**Pressure needed for a target mean nearest-neighbour distance of MgCd3Sn2O6 (P4mm)**

The question is at which pressure the mean nearest-neighbour distance of MgCd3Sn2O6 (P4mm) comes to 2.2090 Å, within 0.0010 Å. The runs use rVV10 in the unnamed code. Only the settings 0, 1.5, 3 and 6 GPa can be computed.

First run at 6 GPa. Result: 2.1993 Å.

The value so far is too low. Since pressure usually brings the atoms closer together, the next setting is 3 GPa. It gives 2.2087 Å.

This is close enough. The search stops.